We search 10 crystals of space group P6/mmm for one with an elastic constant C33 of 95 GPa, within 10 GPa. One candidate at a time is calculated with PET-OMAD-S in UPET 0.3.1. The following table gives the volume per atom of the candidates, taken from earlier calculations.

```
candidate  volume per atom (Å³)
HfNbB4                      9.4
Mg3TiB8                     9.2
HfTi3B8                     8.8
SrGa2Ag3                   20.1
CaSi2                      19.8
NaHg2                      23.3
BaGaAu4                    22.6
CaCu5                      14.5
LiCdC12                    12.5
SrLaGe4                    24.1
```

Among crystals of space group P6/mmm, a larger volume per atom mostly goes with a lower elastic constant C33, as earlier results show. We use this to choose among the candidates. Starting with SrGa2Ag3, we obtain 123 GPa. The result is above the target. The next choice is a crystal with a larger volume per atom: BaGaAu4, at 22.6 Å³. It gives 98 GPa. This result is within the tolerance, so this is the crystal being sought.